Which of 11 crystals that contain niobium has a formation energy of -3.024 eV/atom, to within 0.100 eV/atom? We calculate the formation energy with MACE-MPA-0 in MACE, one candidate at a time. The following table collects the mean nearest-neighbour distance of the candidates, as found in earlier calculations.

```
candidate      structure  mean nearest-neighbour distance (Å)
CsNb2BiO7         P4/mmm                               2.1399
Zr3NbWMoN6            Cm                               2.2246
TaNb2N3            P-6m2                               2.2222
YScNb2O8              P2                               1.9776
Nb2PbAs2O9        I4/mmm                               2.0218
Li3NbS4            P-43m                               2.3929
CaSc2NbO6            R32                               2.0016
ZrNbGe2S8           Immm                               2.4065
Ba4NbRuPb2O12     I4/mmm                               2.2369
Ti3NbAl12          Im-3m                               2.7967
ZrNbSi2O8          I-4m2                               1.7261
```

The choice is guided by what earlier results show for crystals that contain niobium, namely that a larger mean nearest-neighbour distance mostly comes with a higher formation energy. We calculate CsNb2BiO7 first and obtain -2.317 eV/atom. That is too high, so next we take a crystal with a smaller mean nearest-neighbour distance: YScNb2O8, whose mean nearest-neighbour distance is 1.9776 Å. It gives -3.207 eV/atom. Fitting a straight line to the last two results gives a mean nearest-neighbour distance of about 2.0110 Å for the target. The best match left is CaSc2NbO6, with 2.0016 Å, and it gives -3.078 eV/atom. That matches -3.024 eV/atom within the tolerance, so this crystal is the one sought, found after three runs.